**Screening crystals that contain antimony for a chosen density**

We have 12 crystals that contain antimony, and we want the one whose density comes to 4.936 g/cm³, give or take 0.100 g/cm³. Each candidate gets its own PBEsol calculation in the unnamed plane-wave code.

The table below gives the mean atomic mass of each candidate, which we know in advance.

```
candidate,structure,mean atomic mass (u)
Al2GaSbAsP,P1,58.6
AlGa2InSb4,R3m,96.0
AlIn4Sb3As2,R3m,100.1
Ga10Sb7As2P,Pm,86.5
InSbS4,Cmmm,60.8
Al2In2Sb3As,Amm2,90.5
Al4Ga2SbAs3P2,P1,54.7
Ba2TaSbO6,P4/mmm,67.3
In2AuSb3,P-3m1,132.0
La2Sb,I4/mmm,133.2
AlGa3SbAs3,Pmm2,72.8
GaInBiSb,P3m1,128.8
```

We can use a trend from earlier results: among crystals that contain antimony, the mean atomic mass and the density mostly rise together. So when the density should be higher, we pick a candidate whose mean atomic mass is higher.

The first candidate is GaInBiSb, which gives 6.446 g/cm³. The result exceeds the target, so a lower mean atomic mass is needed. AlGa2InSb4 has 96.0 u and gives 5.283 g/cm³. If we draw a straight line through the last two points, the target sits near a mean atomic mass of 86.2 u. The nearest remaining candidate is Ga10Sb7As2P, at 86.5 u, which gives 5.429 g/cm³. With Ga10Sb7As2P we actually got further from the target, which the rule of thumb didn't predict. Clearly the mean atomic mass doesn't decide everything. As the result exceeds the target, the search turns to a crystal with a lower mean atomic mass, namely AlGa3SbAs3 (72.8 u), and obtains 5.022 g/cm³. This is the one, so we stop the search here.